### Locating a crystal with a specified electron affinity among films that contain aluminium

Of 11 films that contain aluminium, the aim was to identify one with an electron affinity of 3.85 eV, to within 0.02 eV. The electron affinity was obtained with HSE06@PBE in GPAW 26.7.0, candidate by candidate. The structures used here had previously been relaxed with PBEsol.

For each candidate, the band gap from earlier calculations is collected in the table below.

```
candidate         crystal structure    film  band gap (eV)
AlP(11-20)                 wurtzite  11.6 Å           2.56
AlGa2As2P(100)                I-4m2   7.9 Å           1.75
AlGa2Sb3(110)                C222_1  11.6 Å           0.86
AlBN2(11-20)                    R3m   5.7 Å           3.90
Al3BiAs2(100)                 I-4m2  10.4 Å           0.65
AlIn3N4(11-20)                 P3m1   3.4 Å           2.30
Al2GaAs3(010)                  Imm2  18.1 Å           1.56
AlGa2As3(010)                  Imm2  12.1 Å           1.50
Al2GaInP4(11-20)               P3m1   7.8 Å           2.55
Al3Ga2InAs6(010)                 Cm  12.2 Å           1.54
AlAgSe2(110)                  I-42d   8.4 Å           2.73
```

For films that contain aluminium, a larger band gap had mostly coincided with a smaller electron affinity in earlier results, so candidates were selected with this in mind.

First, AlAgSe2(110) was calculated, with a result of 3.74 eV. Since the result was too low, the next candidate was chosen with a smaller band gap. This was Al2GaInP4(11-20) (2.55 eV), which gave 3.50 eV. With Al2GaInP4(11-20), the value moved further from the target, against expectation. This indicated that other factors besides the band gap played a part, and the search continued. To bring the value up, the search moved to a smaller band gap: AlGa2As2P(100), with 1.75 eV, gave 3.84 eV. With this result the crystal being looked for had been found, after three runs.